At which biaxial strain in the (111) plane does the volume per atom of HfN (rock salt) come to 11.81 Å³, within 0.02 Å³? We run PBE calculations in CP2K to find out. We restrict the search to 0, +1.2, +2.4 and +3.6 %, since the setup allows runs at these settings only.

Our first run uses 0 % and returns 11.51 Å³. The result so far is too low. Since stretching a crystal usually gives it more volume, the search moves to +2.4 %, which gives 11.82 Å³. The result matches 11.81 Å³ within the tolerance, and the search stops after two runs. If we interpolate between the runs, exactly 11.81 Å³ falls at about +2.32 %.